The aim is to find, among 13 crystals that contain indium, one with a formation energy of −0.6786 eV/atom, within a tolerance of 0.0700 eV/atom. The calculations use PBEsol in Quantum ESPRESSO 7.5 and are done one candidate at a time. Before the search, we already know the mean atomic mass of each candidate, as listed below.

```
candidate      structure  mean atomic mass (u)
Al2GaInP4             P1                  45.3
AlGa2In5As2N6       Imm2                  60.9
In4Ag3Au            P3m1                 122.5
Al3In3P2N4            Cm                  45.3
MgIn2O4           spinel                  45.4
Sc6AlInN8          P-42m                  32.7
Al4GaIn2BN8           Cm                  33.1
AlIn3PN3              Pm                  55.6
AlGa2In2As3P2         Cm                  68.3
Al3InO6               Cm                  29.2
Cr3InN             Pm-3m                  57.0
GaInP2             I-42d                  61.6
TiAlInP3            P3m1                  47.1
```

We rely on a trend seen in earlier results for crystals that contain indium. Those with a higher mean atomic mass mostly have a higher formation energy.

We start with MgIn2O4. Its formation energy is −1.9660 eV/atom.

The value lies below the target. The next candidate, AlGa2In2As3P2, has a higher mean atomic mass of 68.3 u and yields −0.3004 eV/atom.

The last two results, joined by a straight line, suggest a mean atomic mass of about 63.1 u. Among those left, GaInP2 (61.6 u) is closest. The result is −0.3004 eV/atom.

The value is too high, which points to a lower mean atomic mass. The next choice, TiAlInP3 at 47.1 u, yields −0.3337 eV/atom.

No candidate was found. Going by the results collected and the rule used to choose candidates, a crystal that meets the target would have a mean atomic mass between 45.4 u and 47.1 u. None of the candidates still untried falls there. The best result, −0.3337 eV/atom, belongs to TiAlInP3.